Which biaxial strain in the (001) plane gives SnSiO4 (I4_1md) the wanted minimum direct gap

Question: at which biaxial strain in the (001) plane does the minimum direct gap of SnSiO4 (I4_1md) reach 3.14 eV, within 0.02 eV? Calculations with r2SCAN in GPAW answer it. Runs are available only at -2.4, -1.2, 0, +1.2 and +2.4 %.

At +1.2 %, the first run gives 3.22 eV. The result is too high. One point does not give a direction. So the next run is at +2.4 %, giving 3.14 eV. That is close enough to 3.14 eV. Search done after two runs.